For WMo (Cmmm), the biaxial strain in the (001) plane is varied until the volume per atom comes within 0.03 Å³ of 15.30 Å³, with each setting calculated in SIESTA at the WC level. The available settings are limited to -3.6, -2.4, -1.2 and 0 %, and no runs are possible at other values.

At 0 %, a value of 15.69 Å³ is obtained in the first run. Because stretching a crystal usually gives it more volume and the current value is too high, -1.2 % is chosen for the next run. It yields 15.48 Å³.

From a linear estimate based on the last two results, the target is expected near -2.2 %. The closest setting that can be used is -2.4 %, where 15.28 Å³ is obtained. The target is thereby met within the tolerance, so no further runs are made.